**BP (zinc blende): the strain along [110] under uniaxial stress required for a given volume per atom**

For BP (zinc blende), the strain along [110] under uniaxial stress was sought at which the volume per atom equals 11.99 Å³, within 0.02 Å³. The answer was obtained from BLYP calculations in the unnamed code. No runs can be made at settings other than -2, -1, 0, +1 and +2 %.

A value of 12.03 Å³ was obtained from the first run, at -1 %. It is known that stretching a crystal usually gives it more volume. With the current value too high, the search was therefore moved to -2 %, where 11.93 Å³ was found. The search ended without a suitable setting. The results for -2 % and -1 %, which are neighbours among the available settings, enclose the target of 11.99 Å³, yet both lie outside the tolerance. -1 % comes closest, at 12.03 Å³, and linear interpolation between the two gives about -1.4 % for the target.